### Screening films with (110) faces that contain oxygen for a target band gap

Which of 12 films with (110) faces that contain oxygen reaches a band gap of 4.9 eV, within 0.2 eV? To answer this, the band gap is computed with r2SCAN in VASP for one candidate at a time.

Each candidate's mean nearest-neighbour distance has been calculated before, and the table below summarizes these results.

| candidate | crystal structure | film | mean nearest-neighbour distance (Å) |
|---|---|---|---|
| ZnO(110) | zinc blende | 8.1 Å | 1.921 |
| HfO2(110) | I4_1/amd | 4.2 Å | 1.950 |
| SnO2(110) | rutile | 6.8 Å | 2.009 |
| ThSiO4(110) | I4_1/amd | 5.0 Å | 1.755 |
| NbO(110) | Pm-3m | 3.9 Å | 1.997 |
| PbO2(110) | rutile | 3.5 Å | 2.153 |
| BaWO4(110) | I4_1/amd | 8.5 Å | 1.935 |
| LuPO4(110) | I4_1/amd | 4.8 Å | 1.655 |
| Ag4WO4(110) | I4/mmm | 9.9 Å | 2.086 |
| TaNO(110) | P2_1/c | 7.0 Å | 1.971 |
| HfSiO4(110) | I4_1/amd | 4.6 Å | 1.721 |
| RhO2(110) | rutile | 9.5 Å | 1.939 |

For films with (110) faces that contain oxygen, a larger mean nearest-neighbour distance has mostly been found together with a smaller band gap in earlier results. The search uses this to decide which candidate to calculate next.

Starting the search, PbO2(110) is calculated first and gives 0.0 eV.

This is too low, so the next candidate should have a smaller mean nearest-neighbour distance. The choice is ThSiO4(110), whose mean nearest-neighbour distance is 1.755 Å, and it gives 4.4 eV.

From the last two points, a linear estimate suggests a mean nearest-neighbour distance of roughly 1.710 Å. The candidate nearest to this is HfSiO4(110), with 1.721 Å, and its result is 4.6 eV.

A straight line through the last two results puts the target at a mean nearest-neighbour distance of about 1.670 Å. Of the remaining candidates, LuPO4(110) comes closest with 1.655 Å, and it gives 4.9 eV.

With this value the crystal meets the requirement, and no further candidates need to be calculated.